## A screen of crystals that contain hafnium for a target volume per atom

Using mBEEF in VASP, we went through 9 crystals that contain hafnium one candidate at a time, looking for one with a volume per atom of 10.78 Å³, within 0.40 Å³. Below, the candidates are listed together with their known mean atomic mass.

<table>
<tr><th>candidate</th><th>structure</th><th>mean atomic mass (u)</th></tr>
<tr><td>HfSiO4</td><td>I4_1/amd</td><td>45</td></tr>
<tr><td>HfZnCu2Se4</td><td>I-4</td><td>86</td></tr>
<tr><td>HfWO4</td><td>P-42_1m</td><td>71</td></tr>
<tr><td>HfTi5Sn4</td><td>P4/m</td><td>89</td></tr>
<tr><td>HfGeO4</td><td>I4_1/amd</td><td>53</td></tr>
<tr><td>MgHfAl2O6</td><td>R3</td><td>35</td></tr>
<tr><td>Hf5Si3</td><td>P6_3/mcm</td><td>122</td></tr>
<tr><td>HfNbO4</td><td>P-42_1m</td><td>56</td></tr>
<tr><td>Zr2HfTiN2</td><td>Amm2</td><td>73</td></tr>
</table>

We are guided by earlier results for crystals that contain hafnium, in which a higher mean atomic mass mostly came with a larger volume per atom.

Calculating HfWO4 first, we find a volume per atom of 11.75 Å³.

This is too high, so we turn to a crystal with a lower mean atomic mass: HfNbO4, whose mean atomic mass is 56 u. It gives 12.09 Å³.

HfNbO4 does not follow the rule of thumb: its result lies further from the target, so the mean atomic mass is not the whole story. The search continues. Being above the target, this calls for a candidate with a lower mean atomic mass. HfSiO4, at 45 u, gives 10.63 Å³.

This meets the target of 10.78 Å³ within the tolerance, so the search ends with this crystal.